# Crystals of three elements: selecting by maximum zone-centre phonon frequency without LO shift

Search among 10 crystals of three elements for a maximum zone-centre phonon frequency without LO shift of 672.24 cm⁻¹, within 20.00 cm⁻¹. Each maximum zone-centre phonon frequency without LO shift is calculated separately, with PET-MAD-S 1.6 in UPET 0.3.1. The mean atomic mass of each candidate is already known:

| candidate | mean atomic mass (u) |
|---|---|
| HfNbN2 (P-6m2) | 74.9 |
| Li2AuBi (F-43m) | 105.0 |
| Zr4W3N7 (C2/m) | 72.5 |
| Ga7Sb5As2 (R3m) | 89.1 |
| Ta3WC2 (P3m1) | 125.1 |
| Si3Ge5C2 (Cm) | 47.1 |
| Mo2Si3Ge (P4mm) | 58.1 |
| Hg2PBr (R3m) | 128.0 |
| HfSiGe2 (P3m1) | 88.0 |
| In2TeS (Pmn2_1) | 97.3 |

Earlier data on crystals of three elements help here. Those with a higher mean atomic mass tend to have a lower maximum zone-centre phonon frequency without LO shift. So the mean atomic mass points to the next candidate.

The first candidate is Ga7Sb5As2. Its maximum zone-centre phonon frequency without LO shift comes out at 258.84 cm⁻¹.

Since the result is too low, the next candidate has a lower mean atomic mass. This is Si3Ge5C2, with 47.1 u. Its result: 679.32 cm⁻¹.

This crystal matches the target 672.24 cm⁻¹. The search stops after two runs.